### Which of the crystals that contain selenium has the wanted mean nearest-neighbour distance

Which of 12 crystals that contain selenium has a mean nearest-neighbour distance of 2.70 Å, within 0.03 Å? We calculate the mean nearest-neighbour distance with PET-OMAD-S in UPET 0.3.1, one candidate at a time.

We start from the mean atomic mass of each candidate, which the table gives:

```
candidate	mean atomic mass (u)
HgPb3Se4 (R3m)	142
Zn2HgSe3 (Imm2)	95
BeCdSeS (Pmm2)	58
Be3CdSe2S2 (P3m1)	45
Zn2Cd2TeSe3 (Pm)	90
NaLiLa2Se4 (P4/mmm)	78
HfSnSe4 (Imma)	102
TlSe (P6_3/mmc)	142
NaBSe2 (P3m1)	48
MgZnSe2 (P4/mmm)	62
Al2Cu2Se3S (C2)	56
MgTiSe3 (R-3)	62
```

Earlier results for crystals that contain selenium show that those with a higher mean atomic mass mostly have a larger mean nearest-neighbour distance, and this guides the choice of the next candidate. The search starts with Zn2HgSe3, whose mean nearest-neighbour distance comes out as 2.47 Å. This is too low, so the next candidate has a higher mean atomic mass: HgPb3Se4, with 142 u. It gives 2.79 Å. Since the value is too high, we choose HfSnSe4, with a lower mean atomic mass of 102 u. The calculation gives 2.67 Å. The crystal thus fulfils the condition, and the search ends after three runs.